Using MACE with MACE-MPA-0, we calculate the Debye temperature of 11 crystals of space group Cmc2_1 that contain oxygen, one at a time, until one reaches 221 K within 20 K.

The mean atomic mass is already known for each candidate and is listed below.

\begin{tabular}{lr}
\hline
candidate & mean atomic mass (u) \\
\hline
Si2N2O & 20.04 \\
Ti2N2O & 27.95 \\
Mg3Ge2O7 & 27.51 \\
Ga4CO4 & 39.43 \\
Li2PbO3 & 44.85 \\
Sc2HfO5 & 43.55 \\
Sc2NbO5 & 32.85 \\
MgHg2O3 & 78.91 \\
Zn3TeO2 & 59.29 \\
MgZnCd2O4 & 47.31 \\
La2ZrTiO7 & 48.08 \\
\hline
\end{tabular}

Earlier results for crystals of space group Cmc2_1 that contain oxygen show that those with a higher mean atomic mass mostly have a lower Debye temperature, which guides our choice among them.

Starting with Ga4CO4, we obtain a Debye temperature of 404 K.

To bring the value down, the search moves to a higher mean atomic mass and takes Zn3TeO2 (59.29 u), which gives 280 K.

The value is above the target. The next candidate should have a higher mean atomic mass. MgHg2O3 has 78.91 u, and it gives 215 K.

With this result the crystal meets the target of 221 K, and we stop after three runs.